# Search over the strain along [010] under uniaxial stress for a target minimum direct gap of LuTaO4 (P2/c)

To locate the strain along [010] under uniaxial stress giving a minimum direct gap of 4.43 eV (within 0.01 eV) for LuTaO4 (P2/c), a series of PBE calculations was run in CP2K 2026.2. Prior to these calculations, the structures were relaxed with PBEsol. The grid of settings comprised -1, 0, +1 and +2 % only.

Starting at 0 %, we obtained 4.40 eV. The result fell short of the target. With only one point available, the direction of change was unknown, and a further run at −1 % gave 4.36 eV. According to a linear estimate based on the last two runs, the target lay at about +0.7 %. The next run was therefore made at +1 %, giving 4.43 eV. The value was within the tolerance, and the search was complete after three runs.

The table below lists the complete set of runs, ordered as they were carried out.

```
strain (%)  minimum direct gap (eV)
0                              4.40
−1                             4.36
1                              4.43
```